Choosing the volume per atom at which Pb (Pm-3m) attains a required pressure

At which volume per atom does the pressure of Pb (Pm-3m) reach 0.1 GPa, to within 0.1 GPa? Calculations with BLYP in the unnamed code are used to find out. Calculations can be run only at the following settings: 37.419, 38.916, 40.413 and 41.909 Å³.

A first calculation at 40.413 Å³ yields -1.7 GPa. The value so far is too low. Since a smaller volume means a higher pressure, the next setting to try is 38.916 Å³, which gives -0.9 GPa. A linear estimate from the last two runs puts the target at roughly 37.0 Å³. We therefore run at 37.419 Å³, the closest available setting, and obtain 0.0 GPa. This is within the tolerance of the target, and the search is complete.